Finding the pressure at which Ti2FeSe2S2 (C2/m) reaches a target lattice parameter b

The question addressed here is which pressure brings the lattice parameter b of Ti2FeSe2S2 (C2/m) to 3.3202 Å, to within 0.0070 Å, and it is answered by a series of PBEsol calculations with GPAW 26.7.0. Runs are available at 0, 5, 10 and 20 GPa and at no other setting.

The search opens with a run at 0 GPa, which gives 3.3693 Å. As the current result is too high and pressure usually shortens the lattice parameters, the search continues on the side this indicates, with 10 GPa. That run gives 3.2851 Å. Fitting a straight line to the last two results suggests a setting of about 5.8 GPa. The run at 5 GPa, which is closest to this estimate, gives 3.3240 Å. The result therefore agrees with the target of 3.3202 Å within the tolerance, and no further runs are needed.